Worked example: searching films with (001) faces for a target electron affinity

Let us find, among 15 films with (001) faces, one whose electron affinity is 4.32 eV within 0.10 eV. We calculate the candidates one by one with MS2 in VASP. The atomic positions and cell shapes were taken from a relaxation with PBEsol.

From earlier calculations we already know the band gap of every candidate:

\begin{tabular}{lrrr}
\hline
candidate & crystal structure & film & band gap (eV) \\
\hline
Na2Li3F5(001) & – & 10 Å, Na at the surface & 5.94 \\
Sr2PbSe3(001) & – & 9 Å, Sr at the surface & 1.35 \\
WPbO4(001) & I4\_1/a & 11.9 Å & 2.99 \\
RbTcO4(001) & I4\_1/a & 9.8 Å & 3.83 \\
RbCl(001) & rock salt & 16.4 Å & 5.43 \\
Bi2Se3(001) & Pnma & 11.4 Å & 1.25 \\
Ba2PbSe3(001) & – & 9 Å, Ba at the surface & 1.38 \\
Mg2PbSe3(001) & – & 9 Å, Mg at the surface & 0.59 \\
MgS(001) & rock salt & 12.9 Å & 3.28 \\
HfTiO4(001) & P2\_1 & 15.1 Å & 2.88 \\
Si5S2O8(001) & – & 9 Å, S at the surface & 3.36 \\
MgTa2O6(001) & P4\_2/mnm & 18.4 Å & 2.87 \\
PbSe(001) & – & 9 Å, Pb at the surface & 0.91 \\
ZnO(001) & rock salt & 8.5 Å & 0.85 \\
Si5Se2O8(001) & – & 9 Å, Se at the surface & 2.82 \\
\hline
\end{tabular}

Among films with (001) faces, a larger band gap has mostly gone with a smaller electron affinity in earlier results, which tells us where to look.

Starting with Na2Li3F5(001), we get 0.57 eV.

Being below the target, the result points to a smaller band gap. For Sr2PbSe3(001) (band gap 1.35 eV), the calculation gave 2.72 eV.

Since the result is too low, Mg2PbSe3(001) comes next. Its band gap of 0.59 eV is smaller. The calculation gives 4.50 eV.

The last two results define a straight line that meets the target at a band gap of around 0.67 eV. The nearest remaining crystal is ZnO(001) (0.85 eV), which gives 4.32 eV.

The result is close enough, so the search can stop here with this crystal.